## Volume per atom of SiO2 (P6_222) as a function of biaxial strain in the (0001) plane

We want the biaxial strain in the (0001) plane at which SiO2 (P6_222) has a volume per atom of 13.95 Å³, with a tolerance of 0.02 Å³. Each run is a Tersoff calculation in LAMMPS. Runs can be done at -3, -2, -1 and 0 %, and at no other setting.

We start at -1 %. The result is 14.17 Å³. The next run uses -2 % and gives 14.06 Å³. This choice follows from two facts: the value so far is too high, and stretching a crystal usually gives it more volume. The linear estimate from the last two runs is about -3.0 %. At -3 %, the nearest available setting, the result is 13.94 Å³. This is within the tolerance, so the search ends.